The search determines the biaxial strain in the (100) plane at which the density of Zn11Cd (Pmm2) reaches 7.64 g/cm³ to within 0.01 g/cm³, using PBE calculations in SIESTA 5.4.2. Values exist only at -0.5, 0, +0.5 and +1 %, with no intermediate settings.

Initially, at 0 %, the value is 7.70 g/cm³. The value so far is too high. Since stretching a crystal usually lowers its density, the next run uses +0.5 %, which gives 7.69 g/cm³. The last step went the right way but not far enough, so +1 % is next, giving 7.64 g/cm³. As this lies within the tolerance, no further runs are needed. The search took three runs.

A complete list of the runs, in the order made, follows.

| strain (%) | density (g/cm³) |
|---|---|
| 0 | 7.70 |
| 0.5 | 7.69 |
| 1 | 7.64 |